At what biaxial strain in the (111) plane does the mean nearest-neighbour distance of AlN (zinc blende) reach 1.8738 Å, to within 0.0009 Å? We answer this with calculations using MEAM in LAMMPS. The calculations can be carried out only at the following settings: -2, -1, 0, +1 and +2 %.

Starting at 0 %, the result is 1.8901 Å.

Our value is too high at this stage. Since stretching a crystal usually moves its atoms apart, the next setting to try is −2 %, and it gives 1.8735 Å.

This lies within the tolerance, so we are finished after two runs.